## The shear strain between [100] and [001] at which Si9Ge5 (Imm2) reaches a given mean nearest-neighbour distance

This part of the data set asks at which shear strain between [100] and [001] the mean nearest-neighbour distance of Si9Ge5 (Imm2) reaches 2.371 Å, within 0.001 Å. The answer comes from calculations with PBEsol in VASP. Within this data set, results can only be looked up at 0, +1.12, +2.25 and +3.38 %.

A first run is made at 0 %. It gives 2.380 Å. The first run used a setting at one end of the available range, and its value came out too high. Only settings on one side of it remain, so the next run uses +1.12 %. It gives 2.376 Å. From a straight line through the last two points, the target lies at about +2.5 %. The run at +2.25 %, which is closest to that, gives 2.371 Å. That lies close enough to the target of 2.371 Å, so no further runs are needed.